Goal: the biaxial strain in the (0001) plane at which the density of Ta2Co9Mo (R3m) reaches 12.302 g/cm³, within 0.030 g/cm³. Calculations use PBEsol in VASP. Calculations can be done for -1.6, -0.8, 0, +0.8 and +1.6 % and for no other settings.

Run 1, at 0 %: 12.036 g/cm³. Stretching a crystal usually lowers its density. The value so far is too low. So −1.6 % is tried next. It gives 12.308 g/cm³. This lies within the tolerance. The search ends. Exactly 12.302 g/cm³ corresponds to about −1.565 %, interpolated between runs.